# Target lattice parameter c of Y2GaInO6 (P-6m2): search over the pressure

At which pressure does Y2GaInO6 (P-6m2) reach a lattice parameter c of 11.59 Å, within 0.01 Å? This is answered with LDA calculations in SIESTA. Only the settings 0, 1.5, 3 and 6 GPa are available for calculation.

Run 1 is at 0 GPa and gives 11.67 Å. The search has so far given a value that is too high. We used the fact that pressure usually shortens the lattice parameters to choose the next setting. That setting is 3 GPa. The result is 11.59 Å. The deviation from 11.59 Å is within the tolerance. In total, the search took two runs.